Using revPBE in SIESTA 5.4.2, we calculate the formation energy of 11 crystals that contain iron one at a time until one reaches −0.98 eV/atom, within 0.07 eV/atom. For each candidate, the table gives the known mean atomic mass.

```
candidate                  mean atomic mass (u)
BiFeO3 (cubic perovskite)                 62.56
FeNiW4B4 (C2/m)                           89.31
FeCoF4 (Cmmm)                             31.80
BiFeO3 (Pnma)                             62.56
FeNi (P4/mmm)                             57.27
MnFeF4 (Cmmm)                             31.13
FeNiMo4B4 (C2/m)                          54.16
FeNiO3 (R32)                              32.51
V12FeCoNi2 (Fm-3)                         52.72
VFeO3 (R32)                               30.96
FeNi (R-3m)                               57.27
```

Earlier results for crystals that contain iron show that those with a higher mean atomic mass mostly have a higher formation energy. We use this to guide the choice.

1. For FeNi (P4/mmm), our first candidate, the formation energy is −0.08 eV/atom.
2. That is too high, so we turn to a crystal with a lower mean atomic mass: FeNiO3, with 32.51 u. It gives −0.94 eV/atom.

This is the crystal we are looking for, so the search stops here.